The aim is to locate the thickness of a film with (100) faces for which the minimum direct gap of Al2B3As5 (C2) comes to 0.788 eV within 0.030 eV, using PBE in GPAW 26.7.0. We can run the calculation at 4.1, 8.2, 12.4 and 16.5 Å and at no other setting.

At 4.1 Å, the first result is 0.252 eV. The first run used the setting at the very end of the range, and its result was too low, so the search continued with the settings on the only side left, beginning with 8.2 Å. It gave 0.794 eV. That falls within the tolerance, so no further runs are needed.